The aim is to find the pressure at which Ba3Ti2SnO9 (Cmmm) has a lattice parameter a of 5.651 Å, to within 0.005 Å. The runs use rigid-ion Morse in LAMMPS. The settings available for the runs are 0, 2.5, 5 and 10 GPa, and no others.

The search opens with a run at 0 GPa, which gives 5.703 Å. Our value is too high, and pressure usually shortens the lattice parameters. The search therefore moves to 5 GPa, where we get 5.648 Å. That result is close enough to the target of 5.651 Å, and we stop after two runs. For exactly 5.651 Å, interpolation between the runs suggests a setting of about 4.73 GPa.